# Finding the pressure at which In3Te2S (I4/mmm) has the desired density

At what pressure does the density of In3Te2S (I4/mmm) reach 6.914 g/cm³, within 0.030 g/cm³? This is determined by calculations with r2SCAN in the unnamed plane-wave code. The available settings are limited to 0, 1.5, 3 and 6 GPa, and no runs can be made at other values.

A first run is made at 0 GPa. It gives 6.270 g/cm³.

As pressure raises the density, and the present result is too low, the setting 3 GPa lies on the appropriate side. Its run gives 6.621 g/cm³.

Drawing a straight line through the last two results places the target at about 5.5 GPa. The run is made at 6 GPa, the nearest setting, and gives 6.915 g/cm³.

With 6.915 g/cm³ at 6 GPa, the target of 6.914 g/cm³ is met after three runs.